This part of the data set records a search for the biaxial strain in the (0001) plane that brings the minimum direct gap of SiGe (wurtzite) to 1.07 eV, to within 0.02 eV, using calculations with r2SCAN in GPAW. The settings available for runs are -2.4, -1.6, -0.8 and 0 %, and each run uses exactly one of them.

A first calculation at 0 % returns 0.77 eV. The search began at one end of the settings, where the result turned out too low. Only one direction was left open after that, and the following run, at -0.8 %, gave 0.92 eV.

From a straight line through the previous two points, the target should lie at about -1.60 %. The run at -1.6 %, the closest setting available, returns 1.07 eV. With 1.07 eV at -1.6 %, the target is met, after three runs in total.